I am searching for the pressure that brings the minimum direct gap of InAlN2 (Pmn2_1) to 2.00 eV, within 0.01 eV. Each run is an HSE03 calculation in VASP. Geometries: relaxed earlier with PBE, then kept fixed for these calculations. The settings open to me are 0, 1.5, 3, 4.5 and 6 GPa, and nothing else.

The first run, at 1.5 GPa, gives 1.89 eV. Too low. With a single point I cannot tell the direction, so I tried 4.5 GPa as well and got 1.96 eV. A straight line through the last two runs reaches the target at about 6.2 GPa. The nearest setting available is 6 GPa, which gives 2.00 eV. Close enough to 2.00 eV. Search done.